The Young's modulus of AlInAsP (P3m1) should come to 83 GPa, within 1 GPa. Runs with PET-OMat-S+D3(BJ) in UPET 0.3.1 search for the share of P replaced by Sb that gives it. The only available settings are 0, 33.3, 66.7 and 100 %.

A first run at 33.3 % yields 79 GPa.

That is too low, and one run does not show which way to go, so a second run follows at 0 %: 83 GPa.

The target, 83 GPa, is reached within tolerance, so the search ends here after two runs.